# Adjusting the biaxial strain in the (001) plane to set the in-plane stress of NaSr2LaTi4O12 (P-42m)

Calculations at the r2SCAN+D3(BJ) level in the unnamed plane-wave code were used to locate the biaxial strain in the (001) plane at which NaSr2LaTi4O12 (P-42m) attains an in-plane stress of -2.913 GPa, to within 0.500 GPa. Runs can be carried out only at -1.6, -0.8, +0.8 and +1.6 %, with no intermediate settings.

At +1.6 %, the initial run returns 5.215 GPa.

It is known that more stretching needs more tensile stress. As the value reached so far is too high, the search moves to the side this points to, where -0.8 % gives -2.780 GPa. With this result inside the tolerance, the search stops, having taken two runs in total.